Finding the biaxial strain in the (010) plane that gives ZnSiN2 (Pna2_1) a target minimum direct gap

We determine the biaxial strain in the (010) plane at which ZnSiN2 (Pna2_1) has a minimum direct gap of 3.737 eV. The tolerance is 0.020 eV. Calculations use PBEsol as implemented in SIESTA. Calculations are available only at 0, +0.8, +1.6 and +2.4 %.

We start at 0 %. This gives 3.820 eV.

The opening run, at an extreme setting, returns too high a value. This leaves settings on one side only. With +0.8 %, the result is 3.749 eV. The search is complete after two runs, as this result lies within the tolerance.